Suppose we want a crystal with an effective electron mass of 0.500 mₑ, give or take 0.040 mₑ, among 16 crystals of three elements. We calculate the effective electron mass of the candidates one by one with SCAN, using GPAW 26.7.0. The structures themselves come from an earlier relaxation with PBE, not from the method used for the properties. We begin with what earlier calculations tell us: the minimum direct gap of every candidate, shown in the table below.

| candidate | minimum direct gap (eV) |
|---|---|
| HfSnO4 (Cmmm) | 2.737 |
| SiSnC2 (P6_3mc) | 2.350 |
| SrMg2Sb2 (P-3m1) | 1.962 |
| Ga8As7P (Cm) | 0.611 |
| HfGeO4 (P-4m2) | 1.357 |
| K2PtCl4 (P4/mmm) | 2.257 |
| ScInN2 (P3m1) | 1.641 |
| BiFeO3 (R3c) | 2.013 |
| Ga3AlAs4 (Pm) | 0.674 |
| SrMg2P2 (P-3m1) | 2.678 |
| MgHg3S4 (Amm2) | 0.411 |
| Na2LiS3 (Amm2) | 1.983 |
| Rb2HfF6 (P-3m1) | 7.861 |
| AlIn5P6 (P3m1) | 1.061 |
| SnSiO4 (F-43m) | 3.476 |
| Rb2GeF6 (P-3m1) | 6.514 |

To choose among the candidates, we relied on a trend seen in earlier results for crystals of three elements: a larger minimum direct gap mostly goes with a larger effective electron mass.

1. Our first choice is Rb2GeF6, with a calculated effective electron mass of 0.660 mₑ.
2. That is too high. The next candidate should have a smaller minimum direct gap, so we choose SnSiO4, with 3.476 eV, and obtain 0.487 mₑ.

With this result the crystal meets the requirement, and the search stops.